Searching crystals of two elements for one with the wanted minimum direct gap

To find which of 9 crystals of two elements has a minimum direct gap within 0.100 eV of 4.280 eV, I calculated the candidates in turn with r2SCAN+D3(BJ), using VASP. I should mention that the geometries were relaxed beforehand with PBE.

For guidance I used the known mean atomic mass of each candidate, given in this table.

| candidate | mean atomic mass (u) |
|---|---|
| SnO2 (P3_121) | 50.24 |
| In2O3 (R-3c) | 55.53 |
| SnSe2 (P6_222) | 92.22 |
| Ba2S3 (I4_1md) | 74.17 |
| GeO2 (I4/mmm) | 34.88 |
| Lu2O3 (P-3m1) | 79.59 |
| SiO2 (rutile) | 20.03 |
| MgTe (wurtzite) | 75.95 |
| SnO2 (P6_222) | 50.24 |

Earlier results for crystals of two elements show that those with a higher mean atomic mass mostly have a smaller minimum direct gap, so I used that to guide my choice. The first crystal I calculated was SnO2 (P6_222), which gave 2.394 eV. That was too low. I tried SiO2 next, with a mean atomic mass of 20.03 u, which is lower, and found 5.957 eV. Following a straight line through the last two results, the target lies at a mean atomic mass of about 34.25 u. The nearest crystal left is GeO2 (I4/mmm) (34.88 u), and its result was 3.411 eV. After three runs, I have to stop the search without a match. Going by the results so far and the rule I used to pick candidates, the crystal we want should have a mean atomic mass between 20.03 u and 34.88 u, but none of the candidates I haven't tried yet falls in that range. The closest I got was GeO2 (I4/mmm)'s, at 3.411 eV.